### Searching crystals of three elements for a target density of states near the Fermi level

This search covered 13 crystals of three elements and sought a density of states near the Fermi level of 0.176 states/eV per atom, within 0.040 states/eV per atom. Each candidate was calculated individually with WC using PySCF. The crystal structures had been relaxed with r2SCAN before these calculations.

The table below gives the known mean atomic mass of each candidate.

| candidate | structure | mean atomic mass (u) |
|---|---|---|
| GaInN2 | P-6m2 | 53 |
| CuRuMo2 | P4mm | 89 |
| CuPtMo2 | P4mm | 113 |
| CuIrMo2 | P4mm | 112 |
| La2BiTe | I4_1/amd | 154 |
| Nb2AsC | P6_3/mmc | 68 |
| La2Ag3Pt3 | Amm2 | 148 |
| Ga2PN | P3m1 | 46 |
| ZnPbSe2 | P4mm | 108 |
| ZnPbS2 | P4mm | 84 |
| CsGaCl3 | cubic perovskite | 62 |
| Ga3AsN2 | P3m1 | 52 |
| TiWSi2 | Pmm2 | 72 |

Previous results on crystals of three elements showed the mean atomic mass and the density of states near the Fermi level mostly rising together, those with a higher mean atomic mass having a higher density of states near the Fermi level. This guided the search. For CuIrMo2, calculated first, the density of states near the Fermi level came out as 1.204 states/eV per atom. To lower the result, we selected Ga2PN, whose mean atomic mass of 46 u was lower, and obtained 0.084 states/eV per atom. From a straight line through the two latest results, the target was expected near a mean atomic mass of 51 u. We therefore calculated Ga3AsN2, with 52 u, and obtained 0.115 states/eV per atom. This result was too low, so a crystal with a higher mean atomic mass was taken next: GaInN2, with 53 u, gave 0.040 states/eV per atom. The value for GaInN2 did not follow the rule of thumb and lay further from the target. The mean atomic mass alone thus did not decide the outcome, and the search proceeded. Since the value fell short of the target, the next candidate was chosen with a higher mean atomic mass. The calculation for Nb2AsC (68 u) yielded 0.349 states/eV per atom. A linear estimate based on the last two results gave a mean atomic mass of about 60 u. The candidate CsGaCl3, with 62 u, was closest and resulted in 0.178 states/eV per atom. The result met the target of 0.176 states/eV per atom within the tolerance, and this crystal was taken as the one sought.